Finding the strain along [0001] under uniaxial stress that gives Ta3AlC2 (P6_3/mmc) a chosen density

The aim here is to find the strain along [0001] under uniaxial stress at which the density of Ta3AlC2 (P6_3/mmc) reaches 12.50 g/cm³, to within 0.01 g/cm³. This was done with calculations using PBEsol in GPAW. The calculations were limited to the settings -1, 0, +1 and +2 %. Any answer therefore refers to one of these values rather than to a point in between.

The first run, at 0 %, gives 12.57 g/cm³. It is known that stretching a crystal usually lowers its density. As the result up to this point was too high, this pointed towards +2 %, which gave 12.43 g/cm³.

The last two runs, joined by a straight line, point to about +1.0 %. At +1 %, the closest setting to that, the value is 12.50 g/cm³. As this falls within the tolerance, no further runs were needed.

All the calculations mentioned so far are collected in the table below, in chronological order.

| strain (%) | density (g/cm³) |
|---|---|
| 0 | 12.57 |
| 2 | 12.43 |
| 1 | 12.50 |